Calculations with PBE in Quantum ESPRESSO are used to determine the pressure at which TiPbSO2 (Amm2) attains a lattice parameter b of 5.5349 Å, to within 0.0090 Å. It should be kept in mind that the available settings are restricted to 0, 4, 8 and 12 GPa, and no calculation can be performed between or beyond them.

We begin at 0 GPa, where the calculation gives 5.7188 Å. It is known that pressure usually shortens the lattice parameters. With the current value too high, this fixes the side on which the search must continue, and the run with 8 GPa returned 5.5817 Å. The last two runs, joined by a straight line, suggest that the target is reached at about 10.7 GPa. We therefore take 12 GPa, the nearest setting, and obtain 5.5326 Å. That is close enough to 5.5349 Å, so no further run is needed.